# SiGe3 (P-4m2): search over pressure for a target minimum optical phonon frequency

Task: find the pressure at which the minimum optical phonon frequency of SiGe3 (P-4m2) reached 70.29 cm⁻¹, within 1.00 cm⁻¹. Calculations were run with PBEsol in GPAW. We could run the calculations at 0, 2, 4, 6 and 8 GPa, and at no other settings.

Started at 6 GPa. Result: 65.12 cm⁻¹.

Since the value was too low and one run gave no direction, the next run was placed at 8 GPa. Result: 59.26 cm⁻¹.

A linear estimate placed the target at about 4.2 GPa. The run was made at 4 GPa instead, as the nearest possible setting, and gave 70.93 cm⁻¹.

This result was close enough to the target of 70.29 cm⁻¹, within the tolerance, and the search was finished.

All runs described above are listed below in the order they were made.

<table>
<tr><th>pressure (GPa)</th><th>min. optical phonon at Γ (cm⁻¹)</th></tr>
<tr><td>6</td><td>65.12</td></tr>
<tr><td>8</td><td>59.26</td></tr>
<tr><td>4</td><td>70.93</td></tr>
</table>